## A search over crystals that contain cadmium for a given isotopically pure lattice thermal conductivity at 300 K

Which of 11 crystals that contain cadmium has an isotopically pure lattice thermal conductivity at 300 K of 12.75 W/(m K), within 0.40 W/(m K)? The isotopically pure lattice thermal conductivity at 300 K is calculated for one candidate at a time, with PBEsol in VASP 6.6.1.

For all candidates, the mean atomic mass is known in advance:

| candidate | structure | mean atomic mass (u) |
|---|---|---|
| Zn2CdSeS2 | I-4m2 | 64.38 |
| BeCdSeS | P3m1 | 58.11 |
| MgCdSe2 | P-4m2 | 73.66 |
| CdAg2SiTe4 | I-42m | 108.33 |
| MgCdTe2 | P3m1 | 97.98 |
| Cd3TeSeS | Imm2 | 95.98 |
| Zn3CdSeS3 | R3m | 60.46 |
| In2CdS4 | spinel | 67.18 |
| Cd5Te2Se3 | R3m | 105.42 |
| MgCdTe2 | Pmc2_1 | 97.98 |
| Cd5Te2Se2S | R3m | 100.73 |

Among crystals that contain cadmium, a higher mean atomic mass has mostly been found together with a lower isotopically pure lattice thermal conductivity at 300 K in earlier results. The search makes use of this. The calculation for Cd3TeSeS, the first candidate, yields 4.35 W/(m K). The result falls short of the target. The next candidate therefore has a lower mean atomic mass: Zn3CdSeS3 (60.46 u), which gives 12.61 W/(m K). Since this is within the tolerance, this crystal is the one that was looked for.